Among 11 crystals that contain tantalum, we seek a crystal whose shear modulus equals 40 GPa to within 6 GPa. Candidates are calculated one after the other with PET-OMAD-S, using UPET.

For each candidate, the table below gives the formation energy obtained in previous calculations.

```
candidate  structure  formation energy (eV/atom)
TaVCN           P31m                      -0.799
TaCuW2         F-43m                       0.239
Hf3TaB8       P6/mmm                      -0.979
Ta2Nb3VC6       C2/m                      -0.611
Ta6AlSiC4      P-6m2                      -0.627
Ta5WN6            Cm                      -1.152
Ta5NbN3           Cm                      -1.083
Ta2AgRu       I4/mmm                       0.074
TaNbVC3         I4mm                      -0.576
TaNbCN            Cm                      -0.856
TaPtSi2       Pmn2_1                      -0.453
```

The selection relies on a trend found earlier for crystals that contain tantalum: a higher formation energy mostly accompanies a lower shear modulus.

For TaVCN, the first candidate, the calculation gives 181 GPa. The value lies above the target. Choosing a higher formation energy, the next candidate is TaCuW2 at 0.239 eV/atom, giving 36 GPa. The crystal sought has thereby been found, after two runs in total.